### Solution: the biaxial strain in the (001) plane needed for a given volume per atom of P4Se3S3 (Cm)

At which biaxial strain in the (001) plane does the volume per atom of P4Se3S3 (Cm) reach 20.21 Å³, within 0.07 Å³? Calculations with PBE+D3(BJ) in GPAW 26.7.0 answer this. Keep in mind that the crystal can be computed at -2.4, -1.2, 0, +1.2 and +2.4 % only.

The first run, at 0 %, gives 19.85 Å³. It is known that stretching a crystal usually gives it more volume. Since the value so far is too low, this points the search toward +1.2 %, and that setting gives 20.18 Å³. This is within the tolerance of the target, so the search ends here.